The question was at which shear strain between [11-20] and [1-100] ZnS (wurtzite) would have a minimum direct gap of 3.870 eV, to within 0.004 eV. Calculations with PBE0@PBE in GPAW 26.7.0 were used to answer it. All crystals had first been relaxed with PBE, and these structures were then used for the calculations. The only settings at which runs could be carried out were 0, +1.2, +2.4 and +3.6 %.

The first setting tried was 0 %, and the result was 3.958 eV. Since the first run had been at the end of the available settings and its value was too high, the remaining candidates all lay on one side. Running +2.4 % next gave 3.902 eV. From a straight line through the two most recent runs, the target lay at about +3.8 %. The next run was made at +3.6 %, the nearest available setting, and gave 3.870 eV. Since this lay within the tolerance, no further runs were needed, and three runs had been made in total.